**Finding one of the crystals of four elements with the wanted formation energy**

The question for this part of the work was which of 16 crystals of four elements reaches a formation energy of −2.8434 eV/atom, within 0.1000 eV/atom. We answered it with PBEsol calculations in VASP, one candidate after another.

As a starting point, the volume per atom of each candidate, obtained in earlier calculations, is given in the table below.

```json
[
  {"candidate": "HfVW2O8", "structure": "C222", "volume per atom (Å³)": 11.134},
  {"candidate": "HfTi2MoO8", "structure": "Imm2", "volume per atom (Å³)": 11.072},
  {"candidate": "ScGeSbS4", "structure": "I-4m2", "volume per atom (Å³)": 21.294},
  {"candidate": "SiGe5Sn3C9", "structure": "P31m", "volume per atom (Å³)": 13.038},
  {"candidate": "Zr2SiPbO8", "structure": "I-4m2", "volume per atom (Å³)": 12.432},
  {"candidate": "Li6Sb2SeS5", "structure": "P1", "volume per atom (Å³)": 19.957},
  {"candidate": "CaHfAl2O6", "structure": "Pmma", "volume per atom (Å³)": 9.792},
  {"candidate": "Ga4In3As5N2", "structure": "R3m", "volume per atom (Å³)": 21.357},
  {"candidate": "Ca3HfCrO7", "structure": "I4mm", "volume per atom (Å³)": 12.523},
  {"candidate": "GaIn3Sb2P2", "structure": "Cmm2", "volume per atom (Å³)": 28.277},
  {"candidate": "TaPb2BiO6", "structure": "C2/m", "volume per atom (Å³)": 14.869},
  {"candidate": "Mn3Al5Cu3Hg", "structure": "P4mm", "volume per atom (Å³)": 13.300},
  {"candidate": "CoHgSeO", "structure": "P3m1", "volume per atom (Å³)": 16.931},
  {"candidate": "Hf3Fe6Sn2C", "structure": "P-3m1", "volume per atom (Å³)": 13.281},
  {"candidate": "MgTiAl2O6", "structure": "P4/mmm", "volume per atom (Å³)": 9.306},
  {"candidate": "Al2BSb2As", "structure": "P3m1", "volume per atom (Å³)": 23.957}
]
```

For crystals of four elements, previous results indicate that the formation energy tends to be higher where the volume per atom is larger, and the choice of the next candidate followed this trend.

Our starting point was CaHfAl2O6, for which the calculation gave −3.2308 eV/atom.

That was lower than wanted, so the search continued with HfTi2MoO8, which has a larger volume per atom at 11.072 Å³. Its result was −2.9148 eV/atom.

The search therefore stopped with this crystal as the one being looked for.